Which of 13 crystals of four elements has a minimum direct gap of 1.7 eV, within 0.1 eV? We calculate the minimum direct gap with PBE0@PBE in GPAW, one candidate at a time. The geometries rest on PBE+D3(BJ), with which we relax each crystal before the calculations reported here.

Each candidate comes with a known mean atomic mass, listed here.

```
candidate    structure  mean atomic mass (u)
Bi2Sb2Te3S3         Cm                 114.0
SrPbAsBr          Pmm2                 112.4
Sb4Te4SeS           Cm                 110.8
GeSn3Se3S5          Pm                  68.8
In2BrClO2         Pmm2                  62.8
Ga2In2Se3S        P3m1                  79.8
AgBiH4O4          P2/m                  38.5
Li2H2SO             Pm                  10.7
AgAsH4O4          P2/m                  25.1
BiAsTeSe2          R3m                 113.9
LiBiNF             R3m                  62.2
Al4TeSeS2         P3m1                  47.3
W2Mo2SeS7           Pm                  71.9
```

The choice of the next candidate follows a trend seen in earlier results for crystals of four elements: a higher mean atomic mass mostly comes with a smaller minimum direct gap. A first calculation, for AgBiH4O4, returns 3.5 eV. We are above the target and move to W2Mo2SeS7, whose mean atomic mass of 71.9 u is higher. This gives 2.7 eV. From a linear estimate through the last two points, the target requires a mean atomic mass near 113.7 u. The nearest remaining candidate is BiAsTeSe2, at 113.9 u, which gives 1.2 eV. A straight line through the last two results puts the target at a mean atomic mass of about 99.9 u. Among the remaining candidates, Sb4Te4SeS comes nearest (110.8 u), and it gives 0.9 eV. Against the rule of thumb, the result for Sb4Te4SeS moves away from the target. The mean atomic mass is thus only part of the picture, and we go on. Since the result falls short of the target, the next candidate has a lower mean atomic mass. We take Ga2In2Se3S (79.8 u) and find 1.7 eV. This is the crystal the search looks for, and the search ends after five runs.